I searched for the biaxial strain in the (10-10) plane at which the mean nearest-neighbour distance of ZnS (P6_3mc) comes to 2.343 Å, with a tolerance of 0.001 Å, running PBE in GPAW. The only settings I can do runs at are -1.5, -1, -0.5 and 0 %.

My first run was at 0 %, which gives 2.355 Å. The current value is too high. I went to −0.5 % because stretching a crystal usually moves its atoms apart, and that run returned 2.349 Å.

Fitting a straight line to the last two points puts the target near −1.00 %, so I ran the closest available setting, −1 %, and got 2.343 Å. Since this is within the tolerance, I ended the search here.